Which of 14 crystals with the half-Heusler structure has an entropy at 298 K of 45.0 J/(K·mol of atoms), within 0.6 J/(K·mol of atoms)? To answer this, we run PBEsol calculations in VASP 6.6.1, one candidate at a time. Earlier calculations supply the volume per atom for all candidates, and I list them here.

```
candidate  volume per atom (Å³)
TaRuSb                     19.1
ZrPdSn                     20.9
CaAuBi                     26.8
LiAlSn                     21.7
MgAgSb                     22.6
NiSiGe                     14.2
YAuPb                      25.5
LiInSi                     19.8
ScAuGe                     19.9
ScAuSi                     19.1
CaMgGe                     25.2
HfPdSi                     18.0
LuZnSn                     22.2
ScAuSn                     22.1
```

The choice follows a trend from earlier results. In crystals with the half-Heusler structure, the entropy at 298 K is mostly higher when the volume per atom is larger. We start with LuZnSn, whose entropy at 298 K comes out at 43.1 J/(K·mol of atoms). The value falls short of the target. We therefore try MgAgSb, which has a larger volume per atom of 22.6 Å³, and obtain 39.6 J/(K·mol of atoms). Against the rule of thumb, MgAgSb takes us further from the target. The volume per atom alone does not decide the outcome, and we go on. Since the last value is too low, the next candidate is YAuPb, with a larger volume per atom of 25.5 Å³. We obtain 43.7 J/(K·mol of atoms). We fit a straight line to the last two results and obtain a volume per atom of about 26.4 Å³ for the target. The closest remaining candidate, CaAuBi with 26.8 Å³, gives 44.9 J/(K·mol of atoms). This matches 45.0 J/(K·mol of atoms) within the tolerance, so the search ends here after four runs.